The task is to find the biaxial strain in the (11-20) plane at which the minimum direct gap of ZnSnO3 (R3c) reaches 2.866 eV, within 0.020 eV. Each run is an HSE06 calculation in VASP 6.6.1. Before these calculations, all structures had been relaxed with r2SCAN. The workflow accepts 0, +1, +2 and +3 % as settings and no others.

A first calculation at 0 % gives 3.136 eV.

With the first run at an end of the range and its value too high, only one direction is left to explore. The workflow continues with +1 %: 3.004 eV.

The linear estimate from the last two runs is about +2.0 %. The run at +2 %, the closest available setting, gives 2.867 eV.

The target of 2.866 eV is met within the tolerance after three runs.